For GaB3P2N2 (Pmm2), find the pressure that gives an effective hole mass of 0.331 mₑ, to within 0.008 mₑ. You compute each setting with GLLB-SC in GPAW 26.7.0. The crystal structures were relaxed with rVV10 before these calculations. For this task, you pick your runs from 0, 2, 4 and 8 GPa and from nothing else.

The first run, at 0 GPa, gives 0.486 mₑ. The first value is too high, and the setting behind it already lies at the edge of the range. The remaining candidates all lie on one side, and 4 GPa comes next. It yields 0.400 mₑ.

The last two runs, joined by a straight line, suggest about 7.2 GPa. The closest available choice is 8 GPa, and it yields 0.333 mₑ. That meets the target within the tolerance. The search ends here, after three runs.